To find a crystal among 14 crystals of four elements with a formation energy of −1.11 eV/atom (within 0.10 eV/atom), I calculated candidates one at a time using PBEsol in Quantum ESPRESSO. Below is the mean atomic mass of each candidate, which is known in advance.

```
candidate            mean atomic mass (u)
K3Re2Br10O (I4/mmm)                    82
MgCdAuSn (F-43m)                      113
BaSrZr2O6 (I-42m)                      50
Sn6TeSe3S4 (P1)                        86
HfTiV2O8 (Cmm2)                        38
CsTlGe2Cl6 (P4/mmm)                    70
Zn4Te2SeS (Amm2)                       78
SrRu2PbO6 (I-42m)                      59
BaHf2PbO6 (Pmm2)                       80
Pd2IrRuGe2 (P-6m2)                    109
NbAlTlAs2 (P-4m2)                      95
K2SnAs2S6 (P-3)                        49
Sc2GaBN4 (P3m1)                        28
SrCaPCl (P4/mmm)                       49
```

Earlier results for crystals of four elements show that those with a higher mean atomic mass mostly have a higher formation energy, which helps guide the choice.

First up is SrRu2PbO6, which gives −1.46 eV/atom. To bring the value up, CsTlGe2Cl6 is next, as its mean atomic mass is higher (70 u). The result is −1.15 eV/atom. This crystal matches −1.11 eV/atom within tolerance, which ends the search.